Calculations with the unnamed plane-wave code at the PBEsol level are used to find the share of In replaced by Al at which GaIn3P4 (Pm) has a volume per atom of 22.55 Å³ ± 0.20 Å³. The data set contains runs at 0, 33.3, 66.7 and 100 % and at no other settings.

The search starts at 100 %, which gives 20.38 Å³. 33.3 % is run second. The first run used an extreme setting and gave too low a value, which leaves only settings on one side. The value for 33.3 % is 22.67 Å³. This is within the tolerance, and the search ends. The interpolated setting for exactly 22.55 Å³ is about 36.8 %.